Search for the biaxial strain in the (100) plane at which SrRu2PbO6 (I-42m) reaches a given density

Task: find the biaxial strain in the (100) plane at which the density of SrRu2PbO6 (I-42m) reaches 7.862 g/cm³, within 0.009 g/cm³. Each run calculates the density with PBE in VASP. Runs are possible only at 0, +0.8, +1.6 and +2.4 %.

Starting at +2.4 %, the result is 7.672 g/cm³.

With the value too low, the search moves toward +1.6 % because stretching a crystal usually lowers its density. That run gives 7.735 g/cm³.

The last two runs give a linear estimate of about −0.01 %, so the next run is at 0 %, the nearest available setting. It gives 7.860 g/cm³.

The run at 0 % gives 7.860 g/cm³, which meets the target of 7.862 g/cm³. The search took three runs.

The following table gives every run in order of execution.

```
strain (%)  density (g/cm³)
2.4                   7.672
1.6                   7.735
0                     7.860
```